### Target Young's modulus: candidates among crystals that contain tellurium

We search 11 crystals that contain tellurium for a Young's modulus of 75.7 GPa, allowing 2.0 GPa. The Young's modulus of each candidate is computed separately with PBEsol in the unnamed plane-wave code. Earlier calculations already provide the volume per atom for every candidate, listed here.

```json
[
  {"candidate": "ZrInAgTe3", "structure": "P2_1/m", "volume per atom (Å³)": 27.98},
  {"candidate": "MgZn5Te3S3", "structure": "P31m", "volume per atom (Å³)": 24.09},
  {"candidate": "GaInTe5", "structure": "I-4", "volume per atom (Å³)": 31.69},
  {"candidate": "Al4GeSb2Te", "structure": "I-42m", "volume per atom (Å³)": 27.88},
  {"candidate": "RbBiTe2", "structure": "P6_3/mmc", "volume per atom (Å³)": 37.73},
  {"candidate": "BeCu2GeTe4", "structure": "I-4", "volume per atom (Å³)": 25.00},
  {"candidate": "Mg3Hg3Te4Se2", "structure": "P3m1", "volume per atom (Å³)": 31.54},
  {"candidate": "InTlTe5", "structure": "C2", "volume per atom (Å³)": 33.43},
  {"candidate": "Mg2ZnCd2Te5", "structure": "R3m", "volume per atom (Å³)": 32.56},
  {"candidate": "Ge3TeSe2", "structure": "C2/c", "volume per atom (Å³)": 22.91},
  {"candidate": "AlAgSiTe2Se2", "structure": "C2", "volume per atom (Å³)": 26.75}
]
```

Among crystals that contain tellurium, a larger volume per atom has mostly gone with a lower Young's modulus in earlier results, and the search uses this as a guide.

We begin with GaInTe5, which gives 40.2 GPa.

Too low. The next choice is BeCu2GeTe4, whose volume per atom of 25.00 Å³ is smaller, and its result is 74.6 GPa.

The result is close enough to 75.7 GPa, and this crystal completes the search.